**Searching crystals of space group R3 for a given band gap**

I ask which of 14 crystals of space group R3 has a band gap of 0.88 eV, within 0.10 eV, and calculate the band gap for one candidate at a time with PBEsol in VASP. Earlier calculations give the following values of formation energy for the candidates.

| candidate | formation energy (eV/atom) |
|---|---|
| TiAlGa2O6 | -2.4361 |
| Sr3Ga3SiGe2H3 | -0.5116 |
| NiPd3Si4 | -0.4364 |
| KLiTa2Se6 | -0.7280 |
| Mn3TeO6 | -1.3054 |
| HfZn2SiO6 | -2.4676 |
| Ti2AlCuO6 | -2.6733 |
| CrAl3O6 | -2.8418 |
| ZnCuSn2O6 | -1.3773 |
| NaNb2HO6 | -2.2499 |
| HfFe2PbO6 | -1.8948 |
| Sc2NiBiO6 | -2.2460 |
| Ti2CdSnO6 | -2.3462 |
| AlFeBi2O6 | -1.7185 |

I choose candidates with the help of earlier results for crystals of space group R3: in these, the formation energy and the band gap mostly move in opposite directions, so a higher formation energy points to a smaller band gap. A first calculation, for NaNb2HO6, gives a band gap of 2.84 eV. The value exceeds the target. Next comes KLiTa2Se6, with a higher formation energy of -0.7280 eV/atom, and it gives 0.27 eV. On a straight line through the last two results the target lies at a formation energy of about -1.0892 eV/atom, so I go to Mn3TeO6, which comes nearest among the rest at -1.3054 eV/atom. It yields 0.00 eV. Contrary to the rule of thumb, Mn3TeO6 lands further from the target. The formation energy evidently does not decide everything, and the search goes on. To bring the value up I take HfFe2PbO6, whose formation energy of -1.8948 eV/atom is lower. It yields 0.81 eV. So HfFe2PbO6 is the answer, with 0.81 eV, found in four runs.